This search looked for the biaxial strain in the (001) plane that brought the density of Ag3Sn (Pmmn) to 9.40 g/cm³, with a tolerance of 0.01 g/cm³, using PBE in VASP. Runs were possible only at the following settings: -1.5, -0.75, 0, +0.75 and +1.5 %.

Starting at 0 %, the calculated value was 9.45 g/cm³. At this point the result was too high. It is known that stretching a crystal usually lowers its density. The search therefore moved to +0.75 %, which gave 9.40 g/cm³. The result lay close enough to the target of 9.40 g/cm³, so the search stopped here.